The target is a mean nearest-neighbour distance of 1.890 Å ± 0.001 Å for Al7GaN8 (P3m1). The pressure is varied and each setting is evaluated with PET-OMat-S+D3(BJ) in UPET. Calculations are available only at the following settings: 0, 1.5, 3 and 4.5 GPa.

The search starts at 0 GPa, giving 1.895 Å. It is known that pressure usually brings the atoms closer together. As the value so far is too high, the search moves to 1.5 GPa, which gives 1.890 Å. This meets the target of 1.890 Å within tolerance, and the search stops.